### Locating a crystal with a given work function among films that contain silicon

Which of 13 films that contain silicon has a work function of 4.6 eV, within 0.1 eV? This is found by calculations with PBEsol in GPAW, one candidate at a time.

Earlier calculations give the following values of mean nearest-neighbour distance for the candidates.

| candidate | crystal structure | film | mean nearest-neighbour distance (Å) |
|---|---|---|---|
| TaMoSi2Ge2(100) | C2/m | 12.2 Å | 2.613 |
| Ga4Si3Ge3Sn2(010) | – | 8 Å, Ga at the surface | 2.579 |
| Ta2NbSi6(001) | C222 | 13.1 Å | 2.576 |
| Ba2Ca3Al5Si5(11-20) | – | 10 Å, Ba at the surface | 2.671 |
| ZrHfSi2(100) | Pmn2_1 | 5.6 Å | 2.530 |
| MoSi2(0001) | P6_222 | 10.9 Å | 2.497 |
| CoPtSi2(010) | Pmc2_1 | 11.8 Å | 2.286 |
| TiNbSi2Ge2(100) | C2 | 6.4 Å | 2.570 |
| ScNbSiGe(010) | Pmc2_1 | 15.5 Å | 2.562 |
| ZrTiSi2(010) | Pmc2_1 | 5.1 Å | 2.509 |
| TaSi2C3(11-20) | P3m1 | 4.2 Å | 1.773 |
| TiSi2(100) | Fddd | 5.9 Å | 2.481 |
| PdPtSiGe(100) | Pmn2_1 | 5.3 Å | 2.408 |

The choice is guided by earlier results for films that contain silicon. In these, a larger mean nearest-neighbour distance mostly went with a smaller work function.

For CoPtSi2(010), taken first, a work function of 4.8 eV is found.

The value is too high. The next candidate, PdPtSiGe(100), has a larger mean nearest-neighbour distance (2.408 Å). For it, 4.7 eV is obtained.

The crystal sought has therefore been found.